The biaxial strain in the (0001) plane at which GaIn3Se3S (P3m1) reaches a given density

To find the biaxial strain in the (0001) plane at which GaIn3Se3S (P3m1) has a density of 5.376 g/cm³ (within 0.009 g/cm³), calculations were run with PET-OMat-S+D3(BJ) using UPET 0.3.1. Within this data set, results can only be looked up at -2.4, -1.6, -0.8 and 0 %.

The search starts at 0 %, where the result is 5.205 g/cm³. So far the value is too low. It is known that stretching a crystal usually lowers its density. This points to -1.6 % as the next setting, and the run there gives 5.317 g/cm³. Drawing a straight line through the last two results puts the target near -2.44 %. The closest setting that can be used is -2.4 %, and it gives 5.378 g/cm³. This is within the tolerance, and the search ends after three runs.